Using PBEsol in Quantum ESPRESSO 7.5, I calculate the band gap of one candidate at a time until one of 12 crystals that contain zirconium reaches 0.81 eV, within 0.10 eV. As a guide, here is the known mean atomic mass of each candidate.

| candidate | mean atomic mass (u) |
|---|---|
| KZr2BiO6 (P4/mmm) | 53 |
| CaZr2PbO6 (Amm2) | 53 |
| ZrSi3O8 (Cmmm) | 25 |
| ZrNb3 (Cmmm) | 92 |
| Zr2TiSiO8 (I-4) | 32 |
| ZrTiSn2O6 (Pmm2) | 47 |
| Zr2HfCN2 (P3m1) | 67 |
| Zr4HfO10 (R-3m) | 47 |
| ZrCoAs (half-Heusler) | 75 |
| ZrGe (Pnma) | 82 |
| ZrTi2Ta2N5 (R3m) | 62 |
| Sc3ZrRu4 (Im-3m) | 79 |

Earlier results for crystals that contain zirconium show that those with a higher mean atomic mass mostly have a smaller band gap. I use this to guide my choice.

1. I start with ZrCoAs, whose band gap comes out as 1.23 eV.
2. The result lies above the target. Next I take ZrGe, with a higher mean atomic mass of 82 u, and obtain 0.00 eV.
3. A straight line through the last two results puts the target at a mean atomic mass of about 77 u. Of the crystals left, Sc3ZrRu4 comes nearest, with 79 u, and it gives 0.00 eV.

The search ends without a match. The rule that guided it, together with the results so far, places the wanted mean atomic mass between 75 u and 79 u, and I have no untried candidate in that interval. Of the crystals I computed, ZrCoAs came closest at 1.23 eV.